This section looks at the density of Au4C3 (R-3m). We look for the pressure where it equals 13.116 g/cm³, within 0.040 g/cm³. All runs use PBE in SIESTA. Only the following settings are possible for the runs: 0, 2.5, 5 and 7.5 GPa.

At 7.5 GPa, the first run gives 13.856 g/cm³.

The result was too high, so the setting had to change. From physics, pressure raises the density. This points to 2.5 GPa, which gave 13.395 g/cm³.

A linear estimate from the last two runs gives about -0.5 GPa. The closest setting we have is 0 GPa. The run there gives 13.126 g/cm³.

So the target of 13.116 g/cm³ is met within the tolerance. It took three runs.